Here's the question. At what biaxial strain in the (100) plane does the strain normal to the plane of MoP2 (Cmc2_1) reach 0.619 %, within 0.100 %? We answer it with r2SCAN+rVV10 calculations in the unnamed plane-wave code. Runs are possible at -2, -1, +1 and +2 %. That's the full list.

The first run is at -2 %, and it gives 1.346 %. So far the value is too high. We know that a crystal that is stretched in a plane usually gets thinner across it. So the next setting is -1 %. It gives 0.630 %. Close enough to 0.619 %. We can stop.